Among 14 crystals of space group P1, we look for one whose Debye temperature is 92 K, allowing 20 K. Each candidate's Debye temperature is calculated in turn using SevenNet-l3i5 in SevenNet 0.13.0.

The mean atomic mass is already known for every candidate and is listed below:

| candidate | mean atomic mass (u) |
|---|---|
| Al3Ga5Te2Se2S4 | 60.68 |
| AlAgTeS | 73.63 |
| ScGaSiGeO7 | 29.76 |
| Mg4SiGe2SnO12 | 29.06 |
| ZrHf3O8 | 62.89 |
| Mg2Zn4CdSnO8 | 41.83 |
| Al3GaTeSeS2 | 52.67 |
| ZnCu2GeTeSe3 | 78.70 |
| Cd2Ge2Bi2AsP | 111.74 |
| La9Pd5Pt | 131.82 |
| Ba2AsPBr2 | 90.06 |
| GaInP2N4O2 | 33.45 |
| Si4GeSnN8 | 29.70 |
| La9Pd4Pt2 | 137.74 |

For crystals of space group P1, earlier results indicate that the mean atomic mass and the Debye temperature mostly move in opposite directions, with a higher mean atomic mass going with a lower Debye temperature. We let this guide the search. The first candidate is ZrHf3O8, whose Debye temperature comes out at 465 K. That is too high, so the next candidate should have a higher mean atomic mass: La9Pd5Pt, with 131.82 u, which gives 83 K. This crystal satisfies the target of 92 K, which ends the search.